Goal: find, among 15 crystals of three elements, one with a formation energy of −1.80 eV/atom (±0.10 eV/atom). Each candidate is calculated in turn with PBEsol in ABINIT.

Each candidate's volume per atom, from earlier calculations:

```
candidate  structure  volume per atom (Å³)
Ga6SbP5         P3m1                21.405
LiInO2      I4_1/amd                10.918
NaTaO3        P4/mbm                11.832
LiAlO2          R-3m                 8.086
SrTiO3          P4mm                11.774
MgHgS2         P-4m2                23.927
Si3SnO8         Pmmm                 8.957
Nb2PC       P6_3/mmc                13.338
Na3LiO2        Pn-3m                12.787
Ti3WSi4         Pmm2                14.526
ZrCrN2        P4/mmm                10.569
CaBe2P2        P-3m1                15.611
NaYO2       P6_3/mmc                16.708
TiWTe8          P422                28.191
LiScO2      P4_12_12                12.719
```

The choice uses a trend from earlier results for crystals of three elements: where the volume per atom is larger, the formation energy is mostly higher too. LiAlO2 goes first and gives a formation energy of −2.81 eV/atom. Too low. A larger volume per atom should help, so the next candidate is Na3LiO2, with a volume per atom of 12.787 Å³. It gives −1.29 eV/atom. A linear estimate from the last two points gives a volume per atom of about 11.210 Å³. LiInO2 (10.918 Å³) is nearest and gives −1.77 eV/atom. This crystal fits, so the search stops.